The task is to find the biaxial strain in the (0001) plane at which the minimum direct gap of LaY3O6 (R3) reaches 4.36 eV, within 0.03 eV, using PBE calculations in Quantum ESPRESSO 7.5. Relaxation of the crystal structures had been done beforehand with PBEsol. Only the settings -1.2, 0, +1.2 and +2.4 % were available for the runs.

Starting at +2.4 %, the calculation gives 4.14 eV. With the first setting already at the limit of the range and its result too low, every remaining candidate lies on one side. Next in line is +1.2 %, with a result of 4.37 eV. That result lies close enough to 4.36 eV, so no further run is needed.